At which thickness of a film with (10-10) faces does the minimum direct gap of CdSe (wurtzite) come to 1.319 eV, within 0.040 eV? This was answered with PBEsol calculations in GPAW. Runs were possible only at 3.7, 7.5, 11.2 and 14.9 Å.

At 3.7 Å, the first run gave 1.720 eV. The search opened at an extreme setting. The value there exceeded the target, so the next run moved inward to 11.2 Å, which yielded 1.128 eV. With the target between the values at 3.7 Å and 11.2 Å, the next setting was 7.5 Å. It returned 1.309 eV. That met the target of 1.319 eV within the tolerance, which closed the search.